# Matching a set Debye temperature within a group of crystals of space group R3

A Debye temperature of 321.01 K, within 10.00 K, is sought among 16 crystals of space group R3. Candidates are calculated one after another with MACE-MPA-0 in MACE 0.3.16.

The mean atomic mass is already available for each candidate. It is shown in the table.

| candidate | mean atomic mass (u) |
|---|---|
| Al3In3WO12 | 42 |
| AlGa3In4O12 | 44 |
| Na2NbSbO6 | 36 |
| Zr3Si3N8 | 34 |
| Fe8Si7Ge | 45 |
| GaCuSn2O6 | 47 |
| Sc2AlInSe6 | 71 |
| Al8AsP7 | 32 |
| MgHfZnSiO6 | 39 |
| ScIn3O6 | 49 |
| Ti2MnZnO6 | 31 |
| Zr3Sn3N8 | 53 |
| HfNiBi2O6 | 75 |
| Mg2ZrHfO6 | 41 |
| MgZr2ZnO6 | 37 |
| Zr3Ge3N8 | 43 |

Earlier results for crystals of space group R3 suggest a rule. A higher mean atomic mass mostly comes with a lower Debye temperature. Candidates were chosen with this in mind.

1. First, Na2NbSbO6 is tried. It gives a Debye temperature of 389.81 K.
2. This exceeds the target. AlGa3In4O12 is chosen next, since its mean atomic mass of 44 u is higher. The result is 505.06 K.
3. For AlGa3In4O12, the value went the wrong way. So the mean atomic mass alone does not decide the result. The search goes on. Since the value is too high, the search moves to a higher mean atomic mass: HfNiBi2O6 (75 u), giving 322.23 K.

This crystal is therefore the one sought.